Among 10 crystals of space group P-62m, we search for one whose density of states near the Fermi level is 0.70 states/eV per atom within 0.04 states/eV per atom. The candidates are calculated one by one with LDA, using FLEUR MaX-R8.1. The crystal structures had been relaxed with PBEsol before these calculations.

We start from the known mean atomic mass of each candidate, listed here.

```
candidate    mean atomic mass (u)
Ti3Co3SiGe2                  54.9
LaPdSn                      121.3
LaRhSn                      120.2
GaFe6Ge2                     61.1
Zr3Al3PdRh2                  74.1
Sc6GaTe2                     66.1
Co3W3SiGe2                  100.2
Hf3Co3SiGe2                  98.4
MoN                          55.0
GdAgGe                      112.6
```

In crystals of space group P-62m, as earlier results show, the density of states near the Fermi level mostly decreases as the mean atomic mass becomes higher. This served as our guide in the search. First we calculate Ti3Co3SiGe2 and obtain 0.85 states/eV per atom. Too high, so we move to a higher mean atomic mass. The candidate Sc6GaTe2 has 66.1 u and gives 1.23 states/eV per atom. Here the result for Sc6GaTe2 went against the trend in mean atomic mass, moving away from the target. We take this into account and continue. To bring the value down, we take Co3W3SiGe2, which has a higher mean atomic mass (100.2 u). This gives 1.35 states/eV per atom. The result for Co3W3SiGe2 moved away from the target, against the rule of thumb, so the mean atomic mass is not all that counts. We continue the search. Since the value is too high, the next choice is LaRhSn, with a higher mean atomic mass of 120.2 u. Its result is 0.69 states/eV per atom. That matches the target of 0.70 states/eV per atom, and the search stops after four runs.